For YN (rock salt), we want the biaxial strain in the (111) plane that gives a volume per atom of 14.11 Å³ within 0.02 Å³. Calculations with PBEsol in Quantum ESPRESSO 7.5 settle this. Only the settings -1.5, -1, -0.5 and 0 % are available for runs.

At -1.5 %, the first result is 13.99 Å³. Our value is too low. It is known that stretching a crystal usually gives it more volume. Following that, we try -0.5 % and obtain 14.20 Å³.

From the last two runs, a linear estimate places the target at about -0.93 %. At -1 %, the nearest available setting, we obtain 14.10 Å³. The result lies within the tolerance, and the search is done after three runs.